Which of 11 crystals that contain oxygen has a minimum direct gap of 2.99 eV, within 0.10 eV? The minimum direct gap is calculated for one candidate at a time with PBEsol in the unnamed code. For each candidate, the formation energy is known from earlier calculations. The values follow.

| candidate | structure | formation energy (eV/atom) |
|---|---|---|
| Li2BiAsO6 | R3 | −1.4371 |
| HfTiPb2O6 | Fm-3m | −2.4513 |
| BaSrZrPbO6 | Pmmm | −2.5391 |
| Lu3NbO7 | Pnma | −3.3461 |
| MgZnO2 | Pmc2_1 | −2.0679 |
| Ag3AsO4 | R3c | −0.6059 |
| Sr3MgO4 | P4/mmm | −2.6357 |
| SiGeO4 | P6_3mc | −2.1759 |
| Sr3P2O8 | R-3m | −2.9894 |
| TiO2 | fluorite | −2.8805 |
| La2ScGaO6 | P2_1/c | −3.1902 |

The choice is guided by earlier results for crystals that contain oxygen. In these, a higher formation energy mostly comes with a smaller minimum direct gap.

First candidate: BaSrZrPbO6, with a minimum direct gap of 2.04 eV. Below the target. The search turns to Sr3P2O8, whose formation energy is −2.9894 eV/atom, a lower value. Its result is 5.76 eV. A linear estimate from the last two results gives a formation energy of about −2.6541 eV/atom. The closest remaining candidate is Sr3MgO4, at −2.6357 eV/atom. The result is 2.97 eV. The crystal meets the target. No further candidates are needed.